**A target effective hole mass among crystals of four elements**

The question is which of 11 crystals of four elements has an effective hole mass of 0.723 mₑ, to within 0.020 mₑ. Candidates are calculated one after the other with PBE+D3(BJ) in GPAW 26.7.0.

The starting point is the minimum direct gap of each candidate, taken from earlier calculations. The table lists them.

| candidate | structure | minimum direct gap (eV) |
|---|---|---|
| WMoTeSe3 | P2/m | 1.00 |
| MgAlSe2I | P2/m | 1.45 |
| AlAsSe2S2 | P-4 | 1.19 |
| Hf3SnSe5S3 | P3m1 | 0.97 |
| ZrSnSe3S | P3m1 | 0.89 |
| GaInSeS | P6_3mc | 0.60 |
| Cd2Hg2I5Cl3 | Pmm2 | 1.26 |
| ZrHfSe2S2 | Cm | 0.45 |
| WMo2Se4S2 | Cm | 1.20 |
| Ga2In2Se3S | Cm | 0.57 |
| BaLiTeF | P4/nmm | 2.62 |

Earlier results for crystals of four elements show that a larger minimum direct gap mostly goes with a larger effective hole mass. This trend guides the choice of candidates. First, GaInSeS is examined. Its effective hole mass is 0.239 mₑ. Since the result is too low, a candidate with a larger minimum direct gap is chosen. MgAlSe2I has a minimum direct gap of 1.45 eV and gives 0.733 mₑ. It meets the target of 0.723 mₑ within the tolerance. The search ends after two runs.